Runs with PBEsol in VASP 6.6.1 determine the strain along [100] under uniaxial stress at which FeNiBi2 (Cmmm) has a volume per atom of 19.416 Å³, within 0.010 Å³. Only the settings -2.4, -1.2, 0, +1.2 and +2.4 % are available for this search.

The initial setting is 0 %, and the result is 19.549 Å³. So far the result is too high, and stretching a crystal usually gives it more volume. The next run therefore uses -2.4 % and yields 19.422 Å³. This lies within the tolerance, so the search stops here.